Search over biaxial strain in the (0001) plane for a target strain normal to the plane in Si3Ge (P3m1)

The aim is to find the biaxial strain in the (0001) plane that brings the strain normal to the plane of Si3Ge (P3m1) to -0.254 %, within 0.050 %. We answer this with r2SCAN in VASP. The available settings are limited to -1.6, -0.8, +0.8 and +1.6 %.

Our starting point is +1.6 %, with a result of -0.432 %. The current value is too low. Since a crystal that is stretched in a plane usually gets thinner across it, the next run uses -0.8 % and gives 0.236 %. A linear estimate from the last two runs places the target near +0.96 %. We run the closest available setting, +0.8 %, and obtain -0.223 %. This value is within the tolerance, which ends the search.